## Search among films that contain magnesium for a given electron affinity

Task: among 14 films that contain magnesium, find one with an electron affinity of 2.929 eV ± 0.100 eV. Candidates are calculated one by one with PBE+D3 in CP2K 2026.2. Prior to these calculations, all structures had been relaxed with PBEsol. The table below lists the band gap for each candidate, as obtained in earlier calculations.

| candidate | crystal structure | film | band gap (eV) |
|---|---|---|---|
| MgSiO3(001) | C2/c | 7.4 Å | 3.01 |
| Mg2Zn2Se3O(11-20) | – | 8 Å, O at the surface | 1.67 |
| Mg2ZnO3(11-20) | P-3m1 | 4.5 Å | 0.35 |
| MgZn5O6(10-10) | P31m | 14.6 Å | 1.42 |
| Mg2ZnS3(11-20) | P-3m1 | 7.3 Å | 1.64 |
| Mg2Zn2TeSe3(11-20) | – | 8 Å, Te at the surface | 2.21 |
| Mg2SiSnN4(100) | I-4 | 9.4 Å | 0.16 |
| MgZnSe2(11-20) | – | 8 Å, Se at the surface | 2.29 |
| CaMg3Zn2O6(10-10) | – | 10 Å, Ca at the surface | 0.56 |
| MgZnO2(11-20) | P3m1 | 8.2 Å | 2.18 |
| MgGeAsP(11-20) | R3m | 8.0 Å | 0.40 |
| Mg5Zn2O7(001) | C2/m | 13.2 Å | 1.97 |
| MgSiN2(100) | Pna2_1 | 7.9 Å | 2.20 |
| MgZn3O4(11-20) | P3m1 | 4.9 Å | 1.90 |

In earlier results for films that contain magnesium, the electron affinity is mostly smaller where the band gap is larger. This was taken as a guide for the search among films that contain magnesium.

For Mg2Zn2Se3O(11-20), taken first, the electron affinity is found to be 3.748 eV. Since the result is too high, MgZnSe2(11-20) follows, its band gap being larger at 2.29 eV. It gives 3.713 eV. Too high. Next is MgSiO3(001), whose band gap is larger (3.01 eV). Result: 2.973 eV. This result meets the target of 2.929 eV, so the crystal sought has been found, after three runs.